Determination of the strain along [0001] under uniaxial stress that gives Sn2PbC3 (P3m1) a specified volume per atom

For Sn2PbC3 (P3m1), the strain along [0001] under uniaxial stress is sought at which the volume per atom equals 16.28 Å³ within a tolerance of 0.02 Å³. The volume per atom is calculated with PBEsol using GPAW. Calculations are available only at -3, -2, -1 and 0 %.

The first run, at 0 %, gives 16.60 Å³. Stretching a crystal usually gives it more volume, as is known. As the value so far is too high, the search continues with -1 %, which produces 16.49 Å³. A straight line through the last two runs reaches the target at about -2.9 %. The nearest available setting lies at -3 %, where the result is 16.28 Å³. The result meets the target of 16.28 Å³ within the tolerance, so the search stops after three runs.